### Search over biaxial strain in its plane for a chosen band gap of PdSeO3 (single layer)

Question: at which biaxial strain in its plane does the band gap of PdSeO3 (single layer) reach 1.244 eV, within 0.010 eV? Answered with PBEsol calculations in VASP. Calculations can be done at -1.5, 0, +1.5 and +3 % only.

Initial setting 0 % gives 1.175 eV. Below target. To find the direction, a second run at +1.5 %: 1.250 eV. This meets the target within the tolerance, and no further runs are needed. Between the runs, an interpolation puts exactly 1.244 eV at about +1.38 %.